Using VASP 6.6.1 with r2SCAN, we search for the pressure that brings the band gap of Te (R-3) to 0.573 eV within 0.020 eV. Calculations are available only at 0, 0.5, 1 and 2 GPa.

A first calculation at 0 GPa returns 0.826 eV.

The first run used a setting at one end of the available range and gave a value above the target, so only settings on one side remain. The next run, at 0.5 GPa, gives 0.683 eV.

From a straight line through the last two runs, the target lies near 0.88 GPa. Running at the nearest setting, 1 GPa, yields 0.567 eV.

The search is complete after three runs, since this value matches the target within the tolerance.